For SiGe (zinc blende), the biaxial strain in the (110) plane giving a minimum optical phonon frequency of 411.81 cm⁻¹ within 1.00 cm⁻¹ is located by calculations with PBEsol in VASP. Calculations are available only at the following settings: -1.6, -0.8, +0.8 and +1.6 %.

The first run, at +1.6 %, gives 391.49 cm⁻¹. The first run used the extreme setting at one end of the available range, and its value was already too low. Only settings on one side of it could therefore raise the value, and the next run used +0.8 %, which gave 398.80 cm⁻¹.

From a straight line through the two latest runs, the target lies at about -0.62 %. The nearest setting available is -0.8 %. It gives 409.20 cm⁻¹. Not far enough yet, though in the right direction. At -1.6 %, further along, the result is 412.23 cm⁻¹. This is within the tolerance, and the search was stopped after four runs.

The runs described above are given in the table below in chronological order.

| strain (%) | min. optical phonon at Γ (cm⁻¹) |
|---|---|
| 1.6 | 391.49 |
| 0.8 | 398.80 |
| -0.8 | 409.20 |
| -1.6 | 412.23 |